### A target longitudinal speed of sound: choosing among crystals that contain iron

We look for a longitudinal speed of sound of 5.29 km/s, within 0.07 km/s, among 11 crystals that contain iron, calculating one candidate at a time with MACE-MPA-0 in MACE.

We already have the mean atomic mass for all of them, as listed below.

\begin{tabular}{lrr}
\hline
candidate & structure & mean atomic mass (u) \\
\hline
CrFeNi2 & P4mm & 56 \\
Sr2HfFeO6 & Fm-3m & 51 \\
Fe6Ni2As3P & Pm & 59 \\
Ta4Fe4Bi3Sb & P-43m & 141 \\
GaFe3N & Pm-3m & 50 \\
FeNi3S8 & R-3 & 41 \\
FeNi2TeO6 & R3 & 40 \\
MnFeCo5Pt & Pmmm & 75 \\
FeCo2Ni4Ag & Pmm2 & 65 \\
MnFe4Ni11 & Cm & 58 \\
Fe2CoNi & P3m1 & 57 \\
\hline
\end{tabular}

Earlier results show a rule for crystals that contain iron: if the mean atomic mass is higher, the longitudinal speed of sound is mostly lower. The choice follows this rule. Starting with FeNi2TeO6, we get a longitudinal speed of sound of 6.75 km/s. The result is above the target, so we move to a higher mean atomic mass. The crystal MnFeCo5Pt, at 75 u, gives 5.32 km/s. So this is the crystal we wanted, found after two runs.